### The strain along [110] under uniaxial stress required for a chosen mean nearest-neighbour distance in AlCu (P4/mmm)

In this exercise, the strain along [110] under uniaxial stress is varied until the mean nearest-neighbour distance of AlCu (P4/mmm) equals 2.6155 Å within 0.0008 Å. The values are calculated with PET-OMat-S using UPET. Runs may be carried out at -2.25, -1.5, -0.75 and 0 %, and at no other settings.

We begin at 0 %, which yields 2.6203 Å.

We know from physics that stretching a crystal usually moves its atoms apart. With the present value too high, the appropriate next setting is -0.75 %, and the calculation there gives 2.6170 Å.

Since the last step moved toward the target without reaching it, we continue to -1.5 %, where the result is 2.6132 Å.

The settings -1.5 % and -0.75 % are neighbours, and their results bracket the target of 2.6155 Å. Neither result, however, lies within the tolerance. The closer of the two is -0.75 %, with 2.6170 Å. A straight line between the two results reaches the target at about -1.05 %.

We now collect the runs described above in a single table, keeping the order in which they were made.

| strain (%) | mean nearest-neighbour distance (Å) |
|---|---|
| 0 | 2.6203 |
| -0.75 | 2.6170 |
| -1.5 | 2.6132 |